The target is a density of 15.569 g/cm³ (within 0.010 g/cm³) for Zn3Pt10Sn3 (Amm2). Calculations with SevenNet-0 in SevenNet 0.13.0 locate the required biaxial strain in the (100) plane. We considered exclusively the values -1.2, 0, +1.2 and +2.4 %.

A first calculation at 0 % returns 15.723 g/cm³. Because stretching a crystal usually lowers its density, a result that is too high points to +2.4 % as the next setting. This run gives 15.566 g/cm³. This value is within the tolerance, and the search stops here after two runs.